Searching crystals of space group C2 for a target band gap

Which of 15 crystals of space group C2 has a band gap of 2.0 eV, within 0.2 eV? We compute the band gap one candidate at a time with PBEsol in Quantum ESPRESSO.

Earlier calculations give the mean nearest-neighbour distance of each candidate:

| candidate | mean nearest-neighbour distance (Å) |
|---|---|
| Cu2IN | 2.03 |
| Ge2CO6 | 1.55 |
| Sc2Cu2SeS3 | 2.34 |
| Al2Ga4SbAs4P | 2.44 |
| ZrTi2NbSi6Ge2 | 2.57 |
| In5Sb2As3 | 2.67 |
| Cd2SeS | 2.56 |
| In5As3N2 | 2.31 |
| MgHgSnSe2S2 | 2.48 |
| BaTi2O5 | 1.95 |
| HfTiO4 | 1.93 |
| MgGePb2N4 | 2.03 |
| TiSi3O8 | 1.63 |
| Ga5As3N2 | 2.12 |
| AlB2BiO6 | 1.48 |

Following earlier results for crystals of space group C2, in which a larger mean nearest-neighbour distance mostly came with a smaller band gap, the choice is made accordingly.

1. Starting with MgGePb2N4, the band gap comes out as 0.0 eV.
2. Below the target, hence Ge2CO6 next, whose mean nearest-neighbour distance of 1.55 Å is smaller. Result: 3.7 eV.
3. A linear estimate from the last two results points to a mean nearest-neighbour distance near 1.77 Å, so we take TiSi3O8 (1.63 Å), the nearest remaining, and get 4.4 eV.
4. The result for TiSi3O8 moved away from the target, against the rule of thumb, so the mean nearest-neighbour distance is not all that counts. The search continues. Since the value is too high, we pick BaTi2O5 with its larger mean nearest-neighbour distance (1.95 Å) and obtain 2.1 eV.

That matches 2.0 eV within tolerance, and this crystal is the one looked for, found after four runs.